The question is at which biaxial strain in the (0001) plane the strain normal to the plane of MnFeAs (P-62m) reaches 1.729 %, within 0.300 %. Calculations with PBEsol in VASP provide the answer. Only the settings -2, -1, +1 and +2 % can be examined, as the runs are restricted to these values.

The first calculation, at +2 %, gives -3.129 %. It is known that a crystal that is stretched in a plane usually gets thinner across it. As the result so far was too low, the search continued with -1 %, yielding 1.755 %. That result falls within the tolerance, which brought the search to an end.